Adjusting the strain along [010] under uniaxial stress to give Si3Ge5Sn2 (Imm2) a chosen mean nearest-neighbour distance

The question here is at which strain along [010] under uniaxial stress the mean nearest-neighbour distance of Si3Ge5Sn2 (Imm2) reaches 2.436 Å, within 0.002 Å. Calculations with r2SCAN in VASP answer it. Keep in mind that we can only run the calculations at -1.5, 0, +1.5 and +3 %, so the answer has to be one of those settings.

At 0 %, the starting point, the result is 2.448 Å.

The current result is too high, and stretching a crystal usually moves its atoms apart. Putting those two together, the next setting to try was -1.5 %. It gave 2.437 Å.

That is close enough to 2.436 Å, so no further runs were needed.